### The minimum direct gap of crystals that contain germanium: a targeted search

Which of 14 crystals that contain germanium has a minimum direct gap of 3.01 eV, within 0.10 eV? The candidates are calculated one by one with MS2 in GPAW 26.7.0. The crystal structures used here had previously been relaxed with PBEsol.

Prior to the search, the mean atomic mass of each candidate is known. These values are given below.

| candidate | structure | mean atomic mass (u) |
|---|---|---|
| SiGe | P3m1 | 50 |
| SiGe2Sn | P-4m2 | 73 |
| GeSnTeS | R3m | 88 |
| Ga2SiGeO7 | Cm | 32 |
| TiGeO3 | cubic perovskite | 34 |
| SiGe | P-3m1 | 50 |
| Li2HgGeO4 | C222_1 | 44 |
| GeSnO4 | Cmmm | 43 |
| ScInSiGeO7 | P1 | 34 |
| TiGe2SnO6 | P4/mmm | 41 |
| GeTeO4 | Cmmm | 44 |
| HfGeO4 | Cmmm | 53 |
| SiGe | zinc blende | 50 |
| GeSnO3 | cubic perovskite | 48 |

Earlier results for crystals that contain germanium show that those with a higher mean atomic mass mostly have a smaller minimum direct gap. This guides the choice of candidates.

A first calculation for TiGe2SnO6 yields 2.06 eV. As the value falls short of the target, the next candidate is chosen with a lower mean atomic mass. This is Ga2SiGeO7 (32 u), which yields 3.06 eV. Having reached the target after two runs, the search ends with this crystal.